**Tuning the minimum direct gap of Sr2TiPbO6 (P4/mmm) through the pressure**

Sought is the pressure at which Sr2TiPbO6 (P4/mmm) has a minimum direct gap of 2.010 eV (within 0.020 eV). Calculations with PBEsol in Quantum ESPRESSO are used for this. Runs can be performed at the following settings only: 0, 2.5, 5 and 7.5 GPa.

First, 0 GPa is tried. This gives 1.736 eV. Too low a value was returned by the first run, made at an extreme setting. This left settings on a single side, of which 2.5 GPa was taken next. It gave 1.873 eV. From a straight line through the last two results, the target is expected near 5.0 GPa. The run is made at 5 GPa and gives 2.005 eV. This result is accepted, as it falls within the tolerance of the target. The search required three runs.